# Search over biaxial strain in the (0001) plane for a target maximum zone-centre phonon frequency without LO shift in GeTe (R3m)

We asked at which biaxial strain in the (0001) plane the maximum zone-centre phonon frequency without LO shift of GeTe (R3m) reaches 148.5 cm⁻¹, to within 0.7 cm⁻¹, and answered this with LDA calculations in CP2K. The setting can take only the values -2.4, -1.6, -0.8 and 0 %, and no other values were available for the calculations.

The first run, at 0 %, gives 135.0 cm⁻¹.

Because the first run was made at an extreme setting and its value came out too low, the search can move in one direction only. With −1.6 %, the result is 144.2 cm⁻¹.

A straight line through the last two runs reaches the target at about −2.35 %. The nearest available setting is −2.4 %, which gives 148.8 cm⁻¹.

This value is close enough to the target of 148.5 cm⁻¹, and no further runs are needed.